Among 8 crystals of four elements, one with an effective electron mass of 0.172 mₑ, within 0.020 mₑ, is to be found. Candidates are calculated one by one with WC in SIESTA.

From earlier calculations we already know the band gap of every candidate. These values are collected in the following table.

| candidate | structure | band gap (eV) |
|---|---|---|
| KLaSn2O6 | P4/mmm | 0.922 |
| Ba2TiPbO6 | Fm-3m | 1.239 |
| MgHgSi2S6 | R3 | 1.289 |
| AlGaAg2S4 | I-4 | 1.485 |
| BaSrTi2O6 | Cm | 1.970 |
| KNaNb2O6 | R3 | 1.891 |
| KLaHf2O6 | Amm2 | 3.385 |
| Ba2LaPO6 | Fm-3m | 4.284 |

Earlier calculations on crystals of four elements show that the effective electron mass mostly increases with the band gap. This rule, which we apply only to crystals of four elements, guides the choice.

A calculation for KNaNb2O6 comes first and yields 0.558 mₑ.

The result is above the target. The next candidate should have a smaller band gap, so we take KLaSn2O6 (0.922 eV) and obtain 0.171 mₑ.

The result fits the target of 0.172 mₑ, so this is the crystal we wanted. In all, the search took two runs.